Search among 10 crystals that contain sulfur for a bulk modulus of 8 GPa within 1 GPa, calculating one candidate at a time with SevenNet-l3i5 in SevenNet 0.13.0.

From earlier calculations, the candidates have the following volumes per atom.

```
candidate       structure  volume per atom (Å³)
TlBiSeS              C2/m                29.161
CdPbSeS               R3m                25.338
FeCu3S4             P-43m                19.203
NaLiAl2S4            P3m1                22.337
MnCd4S5              P3m1                25.414
ZnS           zinc blende                20.238
AlWMo3S8              R3m                18.174
Rb4MoS4             P-43m                34.987
Ga2CuAgTe2S2           C2                24.979
CdCu2SiSe2S2         Fmm2                21.280
```

Among crystals that contain sulfur, a larger volume per atom has mostly gone with a lower bulk modulus in earlier results. The choice follows this.

Run 1 is NaLiAl2S4, with bulk modulus at 35 GPa. This is too high, so a crystal with a larger volume per atom is taken next: TlBiSeS, whose volume per atom is 29.161 Å³. It gives 36 GPa. The result for TlBiSeS goes the wrong way. Volume per atom does not decide everything. Search goes on. To bring the result down, Rb4MoS4 was tried, having a larger volume per atom of 34.987 Å³. It gives 8 GPa. It is within tolerance, so this is the crystal sought.